Tuning the volume per atom of BaTiO3 (cubic perovskite) by biaxial strain in the (110) plane

Calculations with rigid-ion Morse in LAMMPS 22 Jul 2025 are used to find a suitable biaxial strain in the (110) plane for BaTiO3 (cubic perovskite). The target is a volume per atom of 12.301 Å³. The tolerance is 0.040 Å³. Calculations are restricted to the settings -4.5, -3, -1.5 and 0 %.

The starting setting is 0 %. The calculated value there is 12.825 Å³.

The value so far is too high. Since stretching a crystal usually gives it more volume, the next setting is taken from the side this points to. That setting is -1.5 %. It gives 12.557 Å³.

Fitting a straight line to the last two runs gives an estimate of -2.9 %. The run is made at -3 %, the nearest available setting. The result is 12.300 Å³.

The target of 12.301 Å³ is reached within the tolerance. The search stops after three runs.